Finding the share of Si replaced by Ge that gives TiCoSi (P-62m) a target density

The question addressed here is what share of Si replaced by Ge gives TiCoSi (P-62m) a density of 6.217 g/cm³, to within 0.070 g/cm³. Each step is a calculation with MACE-MPA-0, carried out in MACE. The available settings are limited to 0, 33.3, 66.7 and 100 %.

The first run, at 100 %, gives 7.212 g/cm³. The first run used a setting at one end of the available range, and its value was too high. Only settings on one side therefore remain, and the next is 33.3 %, which gives 6.264 g/cm³. That lies close enough to 6.217 g/cm³, and the search stops after two runs.